Which of 8 crystals that contain mercury has a density of states near the Fermi level of 0.426 states/eV per atom (tolerance 0.020 states/eV per atom)? Candidates are evaluated sequentially with MS2 in VASP. The calculations used structures relaxed at the PBE level. The candidates and their known mean atomic mass:

```
candidate   structure  mean atomic mass (u)
K2HgSnI6       P4/mmm                   116
HgIr3N          Pm-3m                   158
GaHg            P2_13                   135
NiHgAsBr         P3m1                   104
Hg5Te2SeS2       I4mm                   140
K2HgSnCl6      P4/mmm                    61
BaHg2TeC         P3m1                   136
Hg2SeS           R-3m                   128
```

Earlier results for crystals that contain mercury show that a higher mean atomic mass mostly accompanies a higher density of states near the Fermi level. This trend guides the choice of candidates.

1. The first candidate, HgIr3N, gives a density of states near the Fermi level of 0.857 states/eV per atom.
2. This is above the target, so the next candidate has a lower mean atomic mass: K2HgSnI6, with a mean atomic mass of 116 u. It gives 0.144 states/eV per atom.
3. The last two points, taken as linear, give a mean atomic mass of about 133 u for the target. The nearest remaining candidate, GaHg with 135 u, gives 0.439 states/eV per atom.

With this result, the crystal matching the target of 0.426 states/eV per atom is found.